Log: minimum direct gap of Al2InSbAs2 (Imm2) as a function of strain along [010] under uniaxial stress

Using PBEsol in VASP 6.6.1, I vary the strain along [010] under uniaxial stress until the minimum direct gap of Al2InSbAs2 (Imm2) is 0.62 eV to within 0.01 eV. Runs are possible at -0.8, 0, +0.8 and +1.6 % and at no other setting.

Starting at -0.8 %, I get 0.65 eV. My starting point was already at the end of the range, and the result there was too high. That leaves only one direction to go, so the next run was 0 %, which gave 0.61 eV. That matches 0.62 eV within tolerance. Done.